Out of 10 crystals that contain gallium, I wanted one whose minimum optical phonon frequency came to 42 cm⁻¹ within 2 cm⁻¹. I ran PW91 calculations in SIESTA, one candidate after another.

Here is the mean atomic mass for each candidate, which was known beforehand.

| candidate | structure | mean atomic mass (u) |
|---|---|---|
| GaInP2 | P-4m2 | 61.62 |
| AlGaBiSb | P3m1 | 106.86 |
| Ga2SbAs | P-4m2 | 84.03 |
| GaInAsN | R3m | 68.37 |
| GaIn2Sb3 | Imm2 | 110.77 |
| GaInSbAs | R3m | 95.31 |
| GaInO3 | P6_3/mmc | 46.51 |
| GaInSbP | R3m | 84.32 |
| GaInSbP | Pmm2 | 84.32 |
| GaInBiAs | R3m | 117.11 |

In earlier results for crystals that contain gallium, the minimum optical phonon frequency was mostly lower when the mean atomic mass was higher, which I used to pick the next candidate.

I started with GaInP2, which gave 81 cm⁻¹. Since the value was too high, I went for GaIn2Sb3, with a higher mean atomic mass of 110.77 u. It came out at 42 cm⁻¹. That was within the tolerance of the target, so this crystal was the one I was looking for.